# Finding the biaxial strain in the (001) plane at which SiGe (Pmma) reaches a target volume per atom

Which biaxial strain in the (001) plane gives SiGe (Pmma) a volume per atom of 21.024 Å³, allowing 0.020 Å³? The answer comes from calculations with Tersoff, run in LAMMPS. Runs can only be done at -1, -0.5, 0, +0.5 and +1 %. Nothing in between is available.

At -0.5 %, the first calculation yields 21.151 Å³. So far the result is too high. It is known that stretching a crystal usually gives it more volume. This points to -1 % as the next setting, and it gives 21.029 Å³. This meets the tolerance, which ends the search after two runs.